**Searching crystals of space group R-3m for a chosen transverse speed of sound**

The aim is to find, among 14 crystals of space group R-3m, a crystal with a transverse speed of sound of 3.74 km/s, allowing 0.10 km/s. Calculations with PET-MAD-S 1.6 in UPET 0.3.1 are done for one candidate after another. Each candidate's mean atomic mass, known beforehand, appears in the table below.

<table>
<tr><th>candidate</th><th>mean atomic mass (u)</th></tr>
<tr><td>Sc3GaN4</td><td>32.58</td></tr>
<tr><td>YGaN2</td><td>46.66</td></tr>
<tr><td>InSb</td><td>118.29</td></tr>
<tr><td>Ti2SiC</td><td>33.96</td></tr>
<tr><td>KScTe2</td><td>84.81</td></tr>
<tr><td>RbTe2Se6</td><td>90.50</td></tr>
<tr><td>MgSn2Sb2</td><td>101.05</td></tr>
<tr><td>Al2Ga5N7</td><td>35.76</td></tr>
<tr><td>KNaI2</td><td>78.97</td></tr>
<tr><td>SrZrAs2</td><td>82.17</td></tr>
<tr><td>CsRbCl2</td><td>72.32</td></tr>
<tr><td>InCuTe2</td><td>108.39</td></tr>
<tr><td>Ti5C2N3</td><td>30.54</td></tr>
<tr><td>Ta2VB6</td><td>53.08</td></tr>
</table>

Among crystals of space group R-3m, a higher mean atomic mass has mostly gone together with a lower transverse speed of sound in earlier results, and the search makes use of this.

We begin with CsRbCl2, for which the calculation gives 1.62 km/s. Since the value is too low, we move to a crystal with a lower mean atomic mass, namely Sc3GaN4 at 32.58 u. Its result is 5.11 km/s. A straight line through the last two results puts the target at a mean atomic mass of about 48.18 u. Among the remaining candidates, YGaN2 comes nearest, at 46.66 u, and it gives 3.04 km/s. A linear estimate from the last two results suggests a mean atomic mass near 41.90 u. The closest remaining candidate is Al2Ga5N7, with 35.76 u, which yields 4.98 km/s. Taken together, the results so far and the rule that guided the search place the wanted crystal at a mean atomic mass between 35.76 u and 46.66 u. None of the untried candidates falls in that range, so the search ends here without a match. The closest result came from YGaN2, with 3.04 km/s.